## WMoS4 (P-6m2): lattice parameter c against pressure

Question: at which pressure does the lattice parameter c of WMoS4 (P-6m2) reach 11.85 Å, within 0.01 Å? We answer this with LDA calculations in SIESTA. The list of possible settings is fixed: 0, 0.5, 1 and 1.5 GPa. Runs at other settings are not possible.

Starting point: 0 GPa. This gives 11.99 Å. So far the result is too high. From physics, pressure usually shortens the lattice parameters. The next setting is chosen on the side this points to. 0.5 GPa gives 11.91 Å. The last two runs suggest, by a straight line, a setting of about 0.88 GPa. The closest we can use is 1 GPa. It gives 11.85 Å. This matches 11.85 Å within the tolerance. No further runs are needed.